For HfV3Si4 (Pmm2), the biaxial strain in the (100) plane required for a strain normal to the plane of −3.995 % within 0.300 % is located by successive PBE runs in the unnamed plane-wave code. Calculations are available only at the following settings: -2, -1, +1 and +2 %.

The first setting, +1 %, yields −1.889 %. The current value is too high. Since a crystal that is stretched in a plane usually gets thinner across it, the next run uses +2 % and gives −3.864 %. This agrees with the target within the tolerance. The search ends after two runs.